# Matching a wanted electron affinity within a set of films with (11-20) faces that contain tin

We search among 8 films with (11-20) faces that contain tin for one with an electron affinity of 3.1 eV. A difference of 0.1 eV is allowed. Each candidate is calculated in turn with r2SCAN in GPAW.

For each candidate, earlier calculations provide the band gap. The following table collects them.

| candidate | crystal structure | film | band gap (eV) |
|---|---|---|---|
| SnPb2Te2Se(11-20) | P-3m1 | 8.9 Å | 0.941 |
| Sn3TeSe2(11-20) | P-3m1 | 4.4 Å | 1.291 |
| SiSn(11-20) | wurtzite | 8.5 Å, H-capped | 1.769 |
| CdSn2As2(11-20) | R-3m | 6.1 Å | 0.225 |
| Si3GeSn2(11-20) | P3m1 | 6.1 Å, H-capped | 1.603 |
| Sn3Te2Se(11-20) | P-3m1 | 8.7 Å | 0.834 |
| Si3Ge2SnC2(11-20) | P3m1 | 3.6 Å | 1.170 |
| CdSnAs2(11-20) | R-3m | 4.0 Å | 1.492 |

Earlier results hold a useful hint for films with (11-20) faces that contain tin. Those with a larger band gap tend to have a smaller electron affinity. So the band gap guides the search.

1. The first candidate is CdSnAs2(11-20). Its electron affinity comes out as 3.9 eV.
2. This is too high. So we pick a crystal with a larger band gap: SiSn(11-20), with 1.769 eV. It gives 3.1 eV.

So this is the crystal we were looking for.